The aim was to find the biaxial strain in the (001) plane at which the volume per atom of Cu3Sn (Pmmn) reached 14.53 Å³, within 0.01 Å³. Calculations with SevenNet-l3i5 in SevenNet 0.13.0 were used to answer this. The set of settings at which runs could be made was restricted to -0.8, 0, +0.8 and +1.6 %.

The first run, at −0.8 %, gave 14.37 Å³. The current value was too low, and stretching a crystal usually gives it more volume. Accordingly, +0.8 % was chosen as the next setting. Its run gave 14.47 Å³. A linear estimate from the last two runs put the target at about +1.76 %, so the next run was made at the nearest available setting, +1.6 %. It gave 14.53 Å³. This met the tolerance, and no further runs were needed. In total, three runs were made.